Calculations with PBE in the unnamed plane-wave code were used to find at which biaxial strain in the (0001) plane the strain normal to the plane of NaNdS2 (R-3m) came to 0.7 %, within 0.1 %. The calculations could be set up only at the following settings: -1, -0.5, +0.5 and +1 %.

At +0.5 %, the first result was -0.4 %. The last value was too low. The next setting, -1 %, was taken from the side indicated by the fact that a crystal that is stretched in a plane usually gets thinner across it, and the run gave 0.8 %. The result matched the target of 0.7 % within the tolerance, and no further runs were made. Interpolating between the runs put exactly 0.7 % at about -0.875 %.